This search sought the biaxial strain in the (100) plane giving WSnTe2S2 (Imm2) a density of 6.339 g/cm³, within 0.010 g/cm³. All runs used PBEsol with VASP 6.6.1. Runs were possible only at -1, -0.5, 0, +0.5 and +1 %.

The search started at 0 %, which gave 6.236 g/cm³. The last value came out too low. As stretching a crystal usually lowers its density, the appropriate side was clear, and -1 % produced 6.339 g/cm³. As this lay within the tolerance, the search stopped here, having used two runs.